## Workflow record: transverse strain of HfVCN (R3m) controlled by strain along [1-100] under uniaxial stress

The aim was to find the strain along [1-100] under uniaxial stress at which the transverse strain of HfVCN (R3m) reached 0.34 %, within 0.04 %. Calculations with PBEsol in VASP were used to answer this. Runs were possible only at the following settings: -1.5, -0.75, +0.75 and +1.5 %.

The search began at +1.5 %, which gave -0.35 %. The current value was too low, and a crystal that is stretched in one direction usually shrinks across it. Accordingly, +0.75 % was chosen as the next setting. Its run gave -0.17 %.

From the last two runs, a linear estimate placed the target near -1.38 %. The nearest available setting, -1.5 %, gave 0.36 %. The tolerance was met at this point, and the search ended.